Finding the biaxial strain in the (100) plane that gives HfGeSn2O8 (Pmmm) the wanted strain normal to the plane

At which biaxial strain in the (100) plane does the strain normal to the plane of HfGeSn2O8 (Pmmm) reach 1.21 %, within 0.10 %? We answer this with calculations using PBEsol in ABINIT 10.8.3. For this question, the runs are limited to -1.6, -0.8, +0.8 and +1.6 %. Other settings cannot be computed here.

For a start, we try +1.6 %, which gives -1.01 %. The value so far is too low. Since a crystal that is stretched in a plane usually gets thinner across it, the next run uses -0.8 %, and it gives 0.56 %. A linear estimate based on the last two runs points to about -1.79 %. At -1.6 %, the nearest available setting, the result is 1.15 %. We have hit the target of 1.21 % closely enough, so no more runs are needed. In total the search took three runs.